Minimum direct gap of MgCd2S3 (P6_3mc) as a function of pressure

Which pressure brings the minimum direct gap of MgCd2S3 (P6_3mc) to 1.54 eV? We accept results within 0.01 eV. Each run is done with FLEUR at the LDA level. We did not relax the structures again here. They had already been relaxed with r2SCAN. The list of possible settings is fixed: 0, 1.5, 3, 4.5 and 6 GPa. Runs at other settings are not possible.

The first run, at 0 GPa, gives 1.38 eV. The opening run used one end of the settings. Its value is below what we want. Only the settings on one side can help now. With 3 GPa, the result is 1.49 eV. From a linear estimate, the target lies at about 4.4 GPa. We pick 4.5 GPa, the nearest available setting, and get 1.54 eV. That is within the tolerance of the target. The search ends here.